From 12 crystals of space group P-43m, find one with a band gap of 3.48 eV, to within 0.08 eV. Candidates are calculated singly with r2SCAN+D3(BJ) in the unnamed plane-wave code. From earlier calculations, the candidates have the volumes per atom shown in the table.

| candidate | volume per atom (Å³) |
|---|---|
| CuBC4N4 | 15.5 |
| Na7LiSe4 | 24.4 |
| Zn3BeSe4 | 20.9 |
| Ag4Br3Cl | 28.9 |
| Zn3CdTe4 | 29.6 |
| ZnCd3Te4 | 32.9 |
| Zn3CdS4 | 20.6 |
| Na3Li5Se4 | 20.6 |
| ZnCd3Se4 | 26.7 |
| ZnBe3Se4 | 18.2 |
| Ag4BrCl3 | 27.1 |
| TaCu3Se4 | 22.0 |

Among crystals of space group P-43m, a larger volume per atom has mostly gone with a smaller band gap in earlier results, so the search uses this as a guide. The search begins with TaCu3Se4, which gives 1.76 eV. To bring the value up, CuBC4N4 is taken next, since its volume per atom is smaller (15.5 Å³). The result is 3.48 eV. Match found. The search is complete after two runs.